At which biaxial strain in the (0001) plane the mean nearest-neighbour distance of NbN (NiAs type) reaches 2.213 Å, within 0.002 Å, is determined below by a series of PBEsol calculations in VASP 6.6.1. The available runs are restricted to the settings -2.4, -1.2, 0, +1.2 and +2.4 %.

The first run, at -1.2 %, gives 2.183 Å. The last value was too low. Because stretching a crystal usually moves its atoms apart, the search continued at 0 %, where the value is 2.193 Å. Drawing a straight line through the two most recent results gives about +2.4 % for the target. The run at +2.4 %, the nearest available setting, gives 2.214 Å. The target of 2.213 Å is reached at +2.4 %, where the result is 2.214 Å, after three runs.

All calculations are collected in the following table, in order of execution.

| strain (%) | mean nearest-neighbour distance (Å) |
|---|---|
| -1.2 | 2.183 |
| 0 | 2.193 |
| 2.4 | 2.214 |